The minimum optical phonon frequency across crystals of space group Cm and the search for a chosen value

The question addressed here is which of 10 crystals of space group Cm has a minimum optical phonon frequency of 60.4 cm⁻¹, within 4.0 cm⁻¹. The minimum optical phonon frequency is calculated with PET-OMat-S in UPET 0.3.1 for one candidate at a time.

For each of the candidates, the bulk modulus is known from previous calculations, as summarised in the table that follows.

| candidate | bulk modulus (GPa) |
|---|---|
| Nb3Co6PtW3 | 224.9 |
| B4PN3 | 273.8 |
| MnCoNi2B2 | 218.1 |
| ScGa2In3N6 | 131.8 |
| Ga5Sb4As | 46.1 |
| Nb2MoSi5Ge | 167.7 |
| MgMnTeSe | 55.0 |
| Si7Ge8C | 77.2 |
| AlGa2In2P5 | 69.2 |
| Co3Ni3Pd4 | 173.9 |

Among crystals of space group Cm, a higher bulk modulus has mostly gone together with a higher minimum optical phonon frequency in earlier results, which provides a guide for the search. The first crystal calculated is MnCoNi2B2, which gives 86.6 cm⁻¹. Because the value exceeds the target, Co3Ni3Pd4 is tried next, since its bulk modulus of 173.9 GPa is lower. It returns 81.0 cm⁻¹. Since this is too high, a crystal with a lower bulk modulus is taken next: ScGa2In3N6, with a bulk modulus of 131.8 GPa, which gives 87.0 cm⁻¹. The outcome for ScGa2In3N6 goes against the rule of thumb, since it lies further from the target, and so the bulk modulus cannot be all that matters. The search carries on. With the value too high, the next choice is Si7Ge8C, which has a lower bulk modulus of 77.2 GPa and gives 62.4 cm⁻¹. This crystal thus meets the target of 60.4 cm⁻¹, which concludes the search.